### Share of Zn replaced by Cd and the formation energy of MgZn3O4 (Cmc2_1)

Calculations with PBEsol, performed in SIESTA, are used to determine the share of Zn replaced by Cd at which MgZn3O4 (Cmc2_1) attains a formation energy of −1.7459 eV/atom, within 0.0200 eV/atom. The admissible settings for a run are limited to 0, 16.7, 66.7, 83.3 and 100 %.

The first run, at 66.7 %, gives −1.5755 eV/atom. This value is too high, and a single run does not show which way to go. A second run is therefore made at 83.3 %, giving −1.5164 eV/atom. A linear estimate from the last two runs places the target near 19 %. The closest available setting is 16.7 %, which gives −1.7482 eV/atom. As this is within the tolerance of the target value, no further runs were made. The search required three runs.

A complete list of the runs, in the order in which they were made, is given in the table below.

```
share replaced (%)  formation energy (eV/atom)
66.7                                   −1.5755
83.3                                   −1.5164
16.7                                   −1.7482
```